PBEsol calculations in VASP 6.6.1 are used to find the strain along [0001] under uniaxial stress at which the mean nearest-neighbour distance of Li5AlAgSn (R3m) equals 2.681 Å to within 0.002 Å. Runs are available at -2.4, -1.6, -0.8 and 0 % and at no other settings.

We begin at -1.6 % and obtain 2.696 Å.

The value obtained so far is too high. Since stretching a crystal usually moves its atoms apart, the next run uses -2.4 %, which gives 2.682 Å. This is within the tolerance, so the search is complete.